Which of 10 crystals that contain tungsten has an elastic constant C33 of 268.4 GPa, within 10.0 GPa? The elastic constant C33 is calculated for one candidate at a time, with HSE06 in the unnamed plane-wave code. We start from earlier calculations. They give the following volume per atom for the candidates.

```
candidate,structure,volume per atom (Å³)
TaAl10W,P312,15.593
ZnWN2,P6_3/mmc,9.761
CdWN2,P6_3/mmc,11.134
Rh2WMo,P4/mmm,14.350
WSi2,I4/mmm,13.361
NbAl10W,P312,15.604
AlWN2,P3m1,10.955
VW2N3,R32,9.484
Al10WMo,P312,15.162
Au4W,I4/m,16.925
```

Among crystals that contain tungsten, a larger volume per atom mostly goes with a lower elastic constant C33. Earlier results show this. We use it to pick the next candidate.

We start with Al10WMo. The result is 303.8 GPa. Too high. We move to a larger volume per atom and pick NbAl10W (15.604 Å³). The result is 272.6 GPa. That is close enough to 268.4 GPa. The search ends after two runs.